The question addressed is which pressure brings the band gap of AlN (wurtzite) to 6.50 eV, within 0.03 eV. Answers are obtained from GLLB-SC calculations carried out in GPAW. All structures were first relaxed using PBEsol, and the present calculations were performed on these relaxed structures. Within this study, a crystal can be evaluated at 0, 2.5, 5 and 10 GPa only.

The first run, at 0 GPa, gives 6.44 eV. The initial calculation was made at an extreme setting and produced a value below the target. This leaves only settings on one side, and the search proceeds to 5 GPa, for which the result is 6.69 eV. With the target bracketed by the runs at 0 GPa and 5 GPa, the calculation is repeated at 2.5 GPa, which lies in between, and gives 6.57 eV. The adjacent settings 0 GPa and 2.5 GPa enclose the target of 6.50 eV between their results, and no further setting lies between them. Neither result is within the tolerance. The closest result is that of 0 GPa, 6.44 eV, and a straight line between the two reaches the target near 1.2 GPa.